**Locating the share of Cl replaced by I that gives NaCl (rock salt) a chosen longitudinal speed of sound**

Calculations with PBE, run in VASP 6.6.1, are used to find the share of Cl replaced by I at which NaCl (rock salt) has a longitudinal speed of sound of 3.859 km/s to within 0.090 km/s. Only the following settings can be calculated: 0, 25, 75 and 100 %.

The search starts at 100 %, which gives 2.744 km/s.

The search began at one end of the range, where the value came out too low. Moving to the only side left, 25 % gives 3.799 km/s. This is within the tolerance, so the search ends.